Using VASP 6.6.1 with rev-vdW-DF2, a series of runs is made to locate the biaxial strain in the (0001) plane at which the volume per atom of Ge2As2Te5 (P-3m1) matches 27.14 Å³ to within 0.04 Å³. Runs may be carried out at -3, -2, -1 and 0 %, and at no other settings.

The first run, at 0 %, gives 27.62 Å³. It is known that stretching a crystal usually gives it more volume. With the present value too high, the search therefore moves to −1 %, which returns 27.38 Å³. On a linear estimate from the two most recent runs, the target lies near −2.0 %. A run at −2 %, the nearest available setting, gives 27.13 Å³. That lies within tolerance of the target of 27.14 Å³, and the search stops after three runs.